The aim was to find the biaxial strain in the (100) plane that brings the in-plane stress of Zn3CdHg2O6 (Cm) to -1.5 GPa, within 0.3 GPa. The calculations used PBEsol in VASP. No setting other than -3, -1.5, +1.5 and +3 % is accessible to the calculations.

The first run, at +1.5 %, gave 1.5 GPa. So far the result is too high. It is known that more stretching needs more tensile stress. The search therefore moves to -3 %. There the value is -3.1 GPa. From the last two runs, a linear estimate puts the target at about -1.4 %. The run at the nearest setting, -1.5 %, yielded -1.5 GPa. This meets the tolerance. In total, the search required three runs.

All runs are collected in the following table in chronological order.

```
strain (%)  in-plane stress (GPa)
1.5                           1.5
-3                           -3.1
-1.5                         -1.5
```